Finding the pressure at which CdTe (zinc blende) reaches the wanted lattice parameter a

The question was what pressure brings the lattice parameter a of CdTe (zinc blende) to 6.543 Å, give or take 0.010 Å. I searched for the answer with PBE in GPAW. Any run I do has to be at one of 0, 1, 2 and 4 GPa, as no other settings are possible.

My first run, at 0 GPa, gave 6.599 Å. The last result was too high, and since pressure usually shortens the lattice parameters, 2 GPa was the sensible next setting. That run gave 6.490 Å. The last two runs, joined by a straight line, point to about 1.0 GPa. I went with 1 GPa, the closest I could do, which gave 6.541 Å. This meets the target of 6.543 Å within the tolerance, and I ended the search after three runs.

Below are all the runs I just described, in the order I made them.

```
pressure (GPa)  a (Å)
0               6.599
2               6.490
1               6.541
```